This section searches 10 crystals that contain arsenic for one with a band gap of 4.397 eV. A deviation of 0.200 eV is allowed. Each candidate is calculated separately with r2SCAN in VASP 6.6.1. The atomic positions and cells were relaxed with PBE beforehand. The mean atomic mass does not need to be calculated. The table lists it for every candidate.

| candidate | structure | mean atomic mass (u) |
|---|---|---|
| Cd4BiAsCl2 | P3m1 | 100.6 |
| Sb4As2PNF2 | Cm | 72.0 |
| LaAsO4 | I4_1/amd | 46.3 |
| YAsO4 | I4_1/amd | 38.0 |
| InBAs2 | R3m | 68.9 |
| Nb4AsP3 | C2 | 67.4 |
| Ga5As3P2 | R3m | 63.5 |
| Ga7As3N4 | R3m | 54.9 |
| Al12SbAs9P2 | Pm | 49.2 |
| Al2Ga2AsP2N | Pm | 43.0 |

The choice of candidate follows earlier results. For crystals that contain arsenic, the band gap mostly falls as the mean atomic mass rises.

First, Ga5As3P2 is calculated. The result is 1.046 eV. This is too low. The next choice is Al2Ga2AsP2N, which has a lower mean atomic mass of 43.0 u. Its result is 0.000 eV. For Al2Ga2AsP2N, the value went further from the target. This does not fit the rule of thumb. The mean atomic mass alone does not decide the result. I continued the search. Since the value is too low, the search moves to a lower mean atomic mass. The next candidate is YAsO4, with 38.0 u. It gives 4.319 eV. This crystal meets the target. No further candidates need to be checked.